# Target formation energy across crystals of four elements

The aim is to find, among 14 crystals of four elements, one with a formation energy of −0.88 eV/atom, within 0.10 eV/atom. Candidates are calculated one by one with LDA in VASP. The mean nearest-neighbour distance of every candidate is known from earlier calculations:

| candidate | mean nearest-neighbour distance (Å) |
|---|---|
| Ti4V2CN (P-3m1) | 2.233 |
| V2WMoO8 (Cmmm) | 1.911 |
| Ni2PtIrSi2 (P3m1) | 2.321 |
| TiPdRuSi6 (P3m1) | 2.440 |
| MgZn2CdO4 (P-4m2) | 1.981 |
| Y2ScAlO6 (P-6m2) | 1.993 |
| TaWMo3N5 (P3m1) | 2.154 |
| AlGaPN (P3m1) | 2.046 |
| Ni2Pt2Si3Ge (Pm) | 2.332 |
| AlGa6InAs8 (I-42m) | 2.445 |
| CoPtSiGe (Pmn2_1) | 2.331 |
| TiNbPb2O6 (P4/mmm) | 2.114 |
| TiTaW2Mo4 (P4/mmm) | 2.707 |
| ZnGeAsP (I2_12_12_1) | 2.352 |

In earlier results for crystals of four elements, those with a larger mean nearest-neighbour distance mostly have a higher formation energy. The choice of candidate follows this trend. First calculated is TiPdRuSi6: −0.35 eV/atom. This is too high, so the next candidate has a smaller mean nearest-neighbour distance: Ni2Pt2Si3Ge, at 2.332 Å. It gives −0.62 eV/atom. A straight line through the last two results puts the target at a mean nearest-neighbour distance of about 2.228 Å. Of the remaining candidates, Ti4V2CN comes nearest, at 2.233 Å, and gives −0.68 eV/atom. A smaller mean nearest-neighbour distance should lower the result, so TaWMo3N5 (2.154 Å) follows and gives −0.87 eV/atom. The search ends here. This crystal meets the target of −0.88 eV/atom.